# Finding the biaxial strain in the (001) plane that gives MgSe (rock salt) a desired static permittivity

At which biaxial strain in the (001) plane does the static permittivity of MgSe (rock salt) come to 21.7, within a tolerance of 0.3? To answer this, a series of PBEsol calculations was run in VASP 6.6.1. Calculations are available only at -1.2, 0, +1.2 and +2.4 %, so the answer can be given only in terms of these settings.

The search begins at 0 %, where the calculation yields 17.2. This value is below the target, and to find out which way to proceed a second run is made at +1.2 %, which gives 18.8. A linear estimate based on the last two runs puts the target near +3.4 %. Since the closest setting available is +2.4 %, the run is made there, with a result of 21.6. With this value inside the tolerance, the search is complete, having taken three runs in total.